Among 13 crystals of space group Fddd that contain oxygen, we seek one whose density equals 4.1 g/cm³ within 0.3 g/cm³. The density is computed with MACE-MPA-0 in MACE, for a single candidate per run. The following table gives the known mean atomic mass of the candidates.

| candidate | mean atomic mass (u) |
|---|---|
| ScHO | 20.65 |
| InHO | 43.94 |
| SrMn2O4 | 37.36 |
| GeO2 | 34.88 |
| LiAuO | 73.30 |
| Ag2SO4 | 44.54 |
| Na2SeO4 | 26.99 |
| AuHO | 71.33 |
| Na2SO4 | 20.29 |
| SiO2 | 20.03 |
| LaHO | 51.97 |
| YHO | 35.30 |
| SnO2 | 50.24 |

Among crystals of space group Fddd that contain oxygen, a higher mean atomic mass mostly goes with a higher density, as earlier results show. We use this to choose which candidate to calculate.

1. Run 1: Na2SO4, which gives 2.5 g/cm³.
2. Since we are below the target, we move to a higher mean atomic mass. YHO, at 35.30 u, gives 4.1 g/cm³.

This crystal is therefore the one we were looking for, and the search ends after two runs.